At which pressure does CoPd (R-3m) reach a density of 10.76 g/cm³, within 0.02 g/cm³? This is determined by calculations with MEAM in LAMMPS. The permitted settings are 0, 3, 6, 9 and 12 GPa. No other values can be requested.

Run 1: 0 GPa, result 10.43 g/cm³. The current value is too low. Since pressure raises the density, the next setting is 3 GPa, which gives 10.55 g/cm³.

The last two runs, joined by a straight line, give an estimate of 8.2 GPa. At 9 GPa, the nearest setting available, the result is 10.76 g/cm³. That lies within the tolerance, so no further runs are made.